**Finding the share of Cd replaced by Mg that gives CdO (wurtzite) a target lattice parameter a**

The lattice parameter a of CdO (wurtzite) should come to 3.45 Å, within 0.02 Å. I search over the share of Cd replaced by Mg, with SevenNet-0 in SevenNet 0.13.0. Only 0, 25, 50, 75 and 100 % can be computed, so I stay with those.

At 0 % the result is 3.67 Å. I started at one end of the available settings and the value was too high. Every remaining setting lies on one side. With 25 % the value is 3.55 Å. Drawing a straight line through the last two results, I expect the target at about 46 %. At 50 %, the nearest setting, the result is 3.45 Å. 50 % meets the target with 3.45 Å. I needed three runs.

The table lists every run so far, in the order of execution.

```
share replaced (%)  a (Å)
0                    3.67
25                   3.55
50                   3.45
```